We want to find, among 8 crystals of space group P6/mmm, one with a density of states near the Fermi level of 0.30 states/eV per atom (within 0.01 states/eV per atom). Each candidate is calculated in turn using HISS in the unnamed plane-wave code. All structures used here come from an earlier relaxation with r2SCAN.

The table below lists the mean atomic mass of each candidate, which is known in advance.

\begin{tabular}{lr}
\hline
candidate & mean atomic mass (u) \\
\hline
Ni3AuSn2 & 101.7 \\
In2Ni3Au & 100.4 \\
In2Ni3Sb & 87.9 \\
AlB2 & 16.2 \\
In2Ni3Sn & 87.4 \\
Ni3Sn2Sb & 89.2 \\
In2Ni3Ag & 85.6 \\
Ni3CuSn2 & 79.5 \\
\hline
\end{tabular}

To choose the next candidate, it helps that for crystals of space group P6/mmm a higher mean atomic mass has mostly gone with a higher density of states near the Fermi level in earlier results.

Starting with Ni3Sn2Sb, the calculated density of states near the Fermi level is 0.43 states/eV per atom. This is too high. Going to a lower mean atomic mass leads to Ni3CuSn2, at 79.5 u, which gives 0.30 states/eV per atom. So this is the one, and the search ends after two runs.